### Searching crystals of space group Cmm2 for a target band gap

Here, 9 crystals of space group Cmm2 are candidates. One of them should have a band gap of 0.64 eV, within 0.08 eV. The candidates are calculated one by one with PBEsol, using FLEUR MaX-R8.1.

The mean atomic mass is already known for each candidate. It is listed below.

\begin{tabular}{lr}
\hline
candidate & mean atomic mass (u) \\
\hline
Ta2ReW3 & 183.27 \\
Al3GaSb2As2 & 68.00 \\
TaAu3Te2Se2 & 148.13 \\
Fe4Ni7Pt5 & 100.60 \\
Mg3CdSe2S2 & 50.92 \\
Ta2W3Mo & 168.23 \\
TaCu3Te2Se2 & 98.09 \\
ZnIn2Se2S2 & 73.87 \\
HfSiSn2O8 & 47.67 \\
\hline
\end{tabular}

Earlier results for crystals of space group Cmm2 show that those with a higher mean atomic mass mostly have a smaller band gap. This is used to guide the choice. First, Ta2ReW3 is calculated. The result is 0.00 eV. This is too low. So a crystal with a lower mean atomic mass is taken next: Ta2W3Mo, with 168.23 u. It gives 0.00 eV. The value is too low. The next candidate, TaAu3Te2Se2, has a lower mean atomic mass (148.13 u). For it, 0.65 eV is obtained. The target of 0.64 eV is met by this crystal. The search stops here.